One candidate at a time, PBE calculations in GPAW give the minimum direct gap of 10 crystals of space group Amm2, until one reaches 0.847 eV within 0.090 eV.

Previous calculations supply the following values of formation energy:

| candidate | formation energy (eV/atom) |
|---|---|
| Zr3HfSe8 | −1.0754 |
| BaB2C6 | −0.2446 |
| Na2LiS3 | −0.8328 |
| Al4SbAs3 | −0.3790 |
| HfGeO3 | −2.3541 |
| Si14GeSn | 0.0407 |
| MgV2GeO8 | −1.9650 |
| LaTaPb2O6 | −2.2301 |
| ZrHfPb2O6 | −2.4905 |
| Zn3CdSe4 | −0.6747 |

The choice of candidate follows a pattern seen earlier for crystals of space group Amm2. Where the formation energy is higher, the minimum direct gap is mostly smaller.

We begin with LaTaPb2O6. Its minimum direct gap comes out as 2.847 eV. To lower the result, we choose Al4SbAs3, whose formation energy of −0.3790 eV/atom is higher. The calculation gives 0.747 eV. The last two results, joined by a straight line, reach the target at a formation energy of about −0.4671 eV/atom. Next comes Zn3CdSe4, the closest left at −0.6747 eV/atom, which gives 0.833 eV. With a value this close to the target of 0.847 eV, this crystal is the answer, found after three runs.